## The volume per atom of crystals of space group I4/mmm and a search for a chosen value

This search asks which of 11 crystals of space group I4/mmm reaches a volume per atom of 27.121 Å³, within 0.500 Å³. We use PBE in VASP and calculate one candidate at a time. Here are the candidates with their mean atomic mass, which is known in advance.

```
candidate    mean atomic mass (u)
HfBe12                       22.0
Al2Mo                        50.0
AlNi12Si2Ge                  53.8
Fe2Ni                        56.8
RbNi2As2                     70.5
GdHf2Ge2                    131.9
Mg2Pb3Se5                   106.5
Cu3AuCl4                     66.2
Lu2Mn5Ga9                    78.3
Lu4Sb2O                     137.1
Hf4P4C                       94.4
```

A useful guide here comes from earlier results for crystals of space group I4/mmm. In these, a higher mean atomic mass is mostly found together with a larger volume per atom, and we chose candidates accordingly.

The first candidate is RbNi2As2, and its volume per atom comes out as 22.184 Å³. That is too low. The next candidate should have a higher mean atomic mass, so we choose Mg2Pb3Se5, with 106.5 u, and obtain 26.905 Å³. This crystal is therefore the one we set out to find, with 27.121 Å³ as the target, and no further candidates needed checking.